Worked exercise: using PBE in Quantum ESPRESSO 7.5, determine the thickness of a film with (010) faces for which the density of states near the Fermi level of NbMo (Cmmm) equals 1.30 states/eV per atom to within 0.03 states/eV per atom. The settings at which a run can be made are 4.6, 9.2, 13.8 and 18.4 Å, and none besides.

We begin at 9.2 Å and obtain 0.92 states/eV per atom. We are below the target, but with only one point we cannot say which way to move. A run at 13.8 Å gives 0.83 states/eV per atom. This was a step in the wrong direction. A run at 4.6 Å, on the other side, returns 1.32 states/eV per atom. That result is close enough to the target of 1.30 states/eV per atom, and the search ends after three runs.